The aim is a crystal among 8 crystals with the Heusler structure whose longitudinal speed of sound is 6.2 km/s, within 0.1 km/s. The longitudinal speed of sound is obtained with r2SCAN in the unnamed plane-wave code for one candidate after another. Below is the volume per atom of each candidate, taken from earlier calculations.

```
candidate  volume per atom (Å³)
GaFeCo2                   11.40
TaNb2W                    17.35
PaInRu2                   18.39
Ac2ZnSn                   32.40
TaWMo2                    16.16
Ac2ZnPb                   33.29
Ac2ZnGe                   29.61
RuWMo2                    15.27
```

For crystals with the Heusler structure, earlier results link the volume per atom to the longitudinal speed of sound: where the volume per atom is larger, the longitudinal speed of sound is mostly lower. The choice of candidates follows this.

A first calculation for Ac2ZnSn yields 2.9 km/s.

Since the value is below the target, RuWMo2 is chosen for its smaller volume per atom of 15.27 Å³. Its result is 5.7 km/s.

The last two results, joined by a straight line, point to a volume per atom of about 12.21 Å³. GaFeCo2, at 11.40 Å³, is the closest left and gives 6.2 km/s.

This crystal meets the target of 6.2 km/s, so the search stops here.